Our question is which of 10 copper vacancies in crystals that contain platinum has a defect formation energy of 1.07 eV, allowing a tolerance of 0.05 eV. We calculate the defect formation energy with PBEsol in VASP 6.6.1, one candidate after another.

The maximum shift of a host atom of each candidate is already known from earlier calculations, and the table below lists it.

| candidate | crystal structure | defect | max. shift of a host atom (Å) |
|---|---|---|---|
| NiCuPt | half-Heusler | Cu vacancy, cell of 23 atoms | 0.67 |
| AlCuPt2 | P4/mmm | Cu vacancy, cell of 31 atoms | 0.06 |
| Al8Cu3Pt | C222 | Cu vacancy (site 2 of 3), cell of 35 atoms | 0.07 |
| Cu6PtRh | P-6m2 | Cu vacancy (site 2 of 2), cell of 23 atoms | 0.09 |
| CuPt | R-3m | Cu vacancy, cell of 31 atoms | 0.03 |
| Al2NiCuPt | P3m1 | Cu vacancy, cell of 29 atoms | 0.14 |
| Cu5Pt | Cmmm | Cu vacancy (site 2 of 3), cell of 35 atoms | 0.05 |
| Al3NiCuPt | I4/mmm | Cu vacancy, cell of 23 atoms | 0.09 |
| Cu3Pt | Cu3Au type | Cu vacancy, cell of 31 atoms | 0.04 |
| Al3Cu3AgPt5 | P2/m | Cu vacancy (next to 4 Al and 8 Pt), cell of 23 atoms | 0.12 |

We can let earlier results guide the search. Among copper vacancies in crystals that contain platinum, those with a larger maximum shift of a host atom have mostly shown a lower defect formation energy. For the Cu vacancy in Cu3Pt, the first candidate, the result is 1.53 eV. This is too high, so we next try a crystal with a larger maximum shift of a host atom: the Cu vacancy in Al2NiCuPt, whose maximum shift of a host atom is 0.14 Å. It gives 1.03 eV. This crystal therefore meets the target of 1.07 eV within the tolerance, and the search stops after two runs.